In this exercise we search among 13 films that contain tantalum for one whose work function is 4.67 eV within 0.03 eV. Each candidate is calculated in turn with PBE in VASP 6.6.1. The table below lists, for each candidate, the mean nearest-neighbour distance obtained in earlier calculations.

| candidate | crystal structure | film | mean nearest-neighbour distance (Å) |
|---|---|---|---|
| TaNbN(100) | P4/nmm | 6.3 Å | 2.116 |
| TiTaNiRu(110) | – | 9 Å, Ni at the surface | 2.552 |
| TaNb3(110) | Fm-3m | 4.7 Å | 2.707 |
| TaAlSiC(11-20) | R3m | 9.2 Å | 2.172 |
| TaWN2(11-20) | P-6m2 | 4.4 Å | 2.108 |
| Ta2WSi6(001) | C222 | 6.6 Å | 2.580 |
| Ta2N(10-10) | CdI2 type | 13.4 Å | 2.145 |
| TiTa2NbSi4(100) | – | 7 Å, Nb at the surface | 2.582 |
| TaNbW2(001) | C2/c | 6.9 Å | 2.739 |
| TiTaSiGe(100) | Pmmn | 7.2 Å | 2.556 |
| TaNbTeC(100) | Imm2 | 8.0 Å | 2.313 |
| TiTaN(100) | Cmmm | 14.0 Å | 2.085 |
| Zr3Ta2Si10(001) | – | 9 Å, Ta at the surface | 2.533 |

Among films that contain tantalum, earlier results show that a larger mean nearest-neighbour distance mostly goes with a larger work function. This trend helps us decide which candidate to try next. We start with TaWN2(11-20), for which the calculation gives 4.05 eV. That falls short, so we pick a candidate with a larger mean nearest-neighbour distance, namely Ta2WSi6(001) (2.580 Å), which yields 4.10 eV. The value lies below the target, so the next candidate should have a larger mean nearest-neighbour distance. We take TaNbW2(001), with 2.739 Å, and obtain 4.68 eV. The result meets the condition, so this is the crystal sought, found after three runs.